Among 16 crystals of space group Amm2, we looked for one with a minimum optical phonon frequency of 139.9 cm⁻¹, allowing 5.0 cm⁻¹, and evaluated the candidates one by one with PBEsol in the unnamed code. Earlier calculations provide the bulk modulus for the candidates, as summarised in the table.

| candidate | bulk modulus (GPa) |
|---|---|
| Al4SiSnO10 | 197.21 |
| KLaRu2O6 | 169.96 |
| CoCu | 198.91 |
| Ni2Pd4Si3 | 206.60 |
| La2AlSi | 57.10 |
| WMoSi3Ge | 215.57 |
| Al2Ga2SbP3 | 73.78 |
| ZrHf3CN3 | 270.88 |
| Al2In2BiAs3 | 54.83 |
| Al4Sb3As | 57.07 |
| NbW2CN2 | 377.42 |
| TiAl4Mo | 132.85 |
| VW2CN2 | 381.67 |
| Ti3Nb3Si4 | 179.19 |
| Cu2AuSn | 120.03 |
| TiTaGe2 | 156.80 |

For crystals of space group Amm2, earlier results show a higher minimum optical phonon frequency mostly where the bulk modulus is higher, so this trend guides the search. The search began with Ti3Nb3Si4, with a result of 119.3 cm⁻¹. Too low, so a higher bulk modulus was needed next. WMoSi3Ge, with a bulk modulus of 215.57 GPa, yields 166.4 cm⁻¹. Joining the last two results by a straight line suggests a bulk modulus of roughly 195.10 GPa. The closest remaining candidate is Al4SiSnO10, at 197.21 GPa, which yields 144.5 cm⁻¹. This is within the tolerance, so the crystal sought has been found after three runs.